The task is to find the thickness of a film with (001) faces at which NaCl (rock salt) has a minimum direct gap of 4.830 eV, within 0.005 eV. The calculations use LDA in FLEUR. The crystal structures used here were relaxed beforehand with PBEsol. Results can be obtained at 5.6, 8.4, 11.2 and 14 Å only.

The first run, at 5.6 Å, gives 4.928 eV. The first run used a setting at one end of the range. Its value was too high. Only settings on one side remain. The next run uses 8.4 Å. It gives 4.858 eV.

The step helped but did not reach the target. A further step to 14 Å gives 4.827 eV. This meets the target of 4.830 eV. The search took three runs.